## Adjusting isotropic strain to reach a set shortest interatomic distance for AlRu (CsCl type)

Runs with PBEsol in the unnamed code are used to locate the isotropic strain at which the shortest interatomic distance of AlRu (CsCl type) equals 2.615 Å, within 0.005 Å. Only the following settings are open for runs: -3, -2.5, -2, -1.5, -1, -0.5, 0, +0.5, +1, +1.5, +2, +2.5 and +3 %.

At 0 % the first run gives 2.578 Å.

Current value: too low. Since stretching the lattice lengthens the bonds, the next setting is +1 %. Result: 2.604 Å.

Straight-line estimate: +1.42 %. Next run at the nearest available setting, +1.5 %. Result 2.617 Å.

That meets the target 2.615 Å within tolerance. Search stopped after three runs.

The table gives every run in order of execution.

| strain (%) | shortest distance (Å) |
|---|---|
| 0 | 2.578 |
| 1 | 2.604 |
| 1.5 | 2.617 |